### Screen of crystals of space group C2/m by maximum zone-centre phonon frequency without LO shift

Using PET-OMAD-S in UPET 0.3.1, the maximum zone-centre phonon frequency without LO shift is calculated candidate by candidate until one of the 9 crystals of space group C2/m comes within 20.0 cm⁻¹ of 704.9 cm⁻¹.

Each candidate's volume per atom comes from earlier calculations and is shown in the following table.

| candidate | volume per atom (Å³) |
|---|---|
| SiGe3 | 21.974 |
| YSc2N3 | 12.188 |
| Pt2RuTe6 | 24.099 |
| YScIn2N4 | 12.619 |
| SiGe4SnN8 | 10.196 |
| TiTaAl6 | 15.570 |
| Sc5PN4 | 12.495 |
| CaLaCu4Ge4 | 17.252 |
| Tl2SnPbTe4 | 31.933 |

Among crystals of space group C2/m, a larger volume per atom has mostly gone with a lower maximum zone-centre phonon frequency without LO shift in earlier results, and the search uses this as a guide. Starting with TiTaAl6, the calculation gives 341.3 cm⁻¹. Since the value is below the target, a candidate with a smaller volume per atom is chosen: SiGe4SnN8, at 10.196 Å³. Its result is 820.5 cm⁻¹. The last two results, joined by a straight line, point to a volume per atom near 11.492 Å³. Next is YSc2N3, whose volume per atom of 12.188 Å³ is the closest remaining. The result is 642.4 cm⁻¹. Outcome of the search: no match. From the guiding rule and the results so far, the volume per atom sought is between 10.196 Å³ and 12.188 Å³. Among the candidates that remain untried, none has a value in this range. Of all the computed crystals, YSc2N3 came closest, at 642.4 cm⁻¹.